Finding the thickness of a film with (11-20) faces that gives ZnHgSe2 (R3m) a target mean nearest-neighbour distance

Here we search for the thickness of a film with (11-20) faces that brings the mean nearest-neighbour distance of ZnHgSe2 (R3m) to 2.413 Å within 0.002 Å, using LDA in CP2K. We can only run the calculation at the following settings: 4.1, 6.2, 8.3 and 10.4 Å.

The first run, at 6.2 Å, gives 2.438 Å.

We are above the target and need a second point to find the direction. At 4.1 Å the result is 2.412 Å. Since this lies within the tolerance, we stop here.